# Setting the bulk modulus of NaH (rock salt) by share of Na replaced by K

We looked for the share of Na replaced by K that brings the bulk modulus of NaH (rock salt) to 18.4 GPa (tolerance 0.4 GPa), calculating with PET-OMAD-S in UPET. The settings open to us are limited to 0, 25, 50, 75 and 100 %.

Starting at 75 %, we obtain 14.2 GPa. This falls short of the target. To find the direction, a second run at 50 % was needed, and it gives 16.4 GPa. A straight line through the last two runs reaches the target at about 27 %. The nearest available setting is 25 %, which gives 18.6 GPa. That is within the tolerance of the target, so the search stops here.